The aim is to find the biaxial strain in the (100) plane at which the density of Cd3Te2S (I-4m2) equals 5.39 g/cm³ to within 0.01 g/cm³. Calculations were performed with r2SCAN in VASP 6.6.1. Within this data set, the setting takes the values -1, 0, +1 and +2 % only.

The search starts at −1 %, with a result of 5.51 g/cm³.

The result is too high. The side of the next step is fixed by the fact that stretching a crystal usually lowers its density, and the run at 0 % gave 5.45 g/cm³.

The last two results, connected by a straight line, meet the target at about +1.0 %. At +1 %, the closest available setting, the result is 5.39 g/cm³.

The result agrees with the target of 5.39 g/cm³ within the tolerance, so no further runs were made.